**The volume per atom of Cu (fcc) as a function of biaxial strain in the (001) plane: work so far**

We want to find the biaxial strain in the (001) plane at which the volume per atom of Cu (fcc) comes to 11.390 Å³, to within 0.010 Å³, using PBEsol calculations in the unnamed code. The available settings are -1.6, -0.8, 0, +0.8 and +1.6 %, and any answer must come from this list.

Our first calculation was done at 0 %. It gives 11.306 Å³. Our current value was too low. Physics helps here: stretching a crystal usually gives it more volume. That fixes the side of the next setting, +1.6 %, and the run there gave 11.388 Å³. The value is within the tolerance, and we stopped the search at this point, after two runs in total.